Among 13 crystals that contain calcium, the aim is one with a band gap of 3.81 eV, give or take 0.10 eV. The band gap is calculated with TASK in GPAW 26.7.0 for one candidate after another. The structures themselves come from an earlier relaxation with PBE. For every candidate, the mean atomic mass is known in advance, as follows.

| candidate | structure | mean atomic mass (u) |
|---|---|---|
| CaTiO3 | cubic perovskite | 27.19 |
| CaCdAsI | Pmm2 | 88.58 |
| CaSn2PbO6 | P4/mmm | 58.07 |
| SrCaSn2O6 | P4/mmm | 46.11 |
| SrCaSn2O6 | Fm-3m | 46.11 |
| CaHgPbSe3 | P-6 | 114.13 |
| CaHgGeSe3 | P-6 | 91.70 |
| SrCaMg2H8 | P-3m1 | 15.36 |
| CaMg2Sb2 | P-3m1 | 66.44 |
| CaTe2 | Pa-3 | 98.43 |
| CaF2 | fluorite | 26.02 |
| CaS | rock salt | 36.07 |
| CaZrHfPbO6 | F-43m | 61.30 |

Among crystals that contain calcium, a higher mean atomic mass has mostly gone together with a smaller band gap in earlier results, and that pattern guides the search. A calculation for SrCaSn2O6 (P4/mmm) opens the search and yields 2.81 eV. Since the value is below the target, CaS follows, its mean atomic mass of 36.07 u being lower. It returns 3.75 eV. That matches the target of 3.81 eV, so this crystal is the one sought.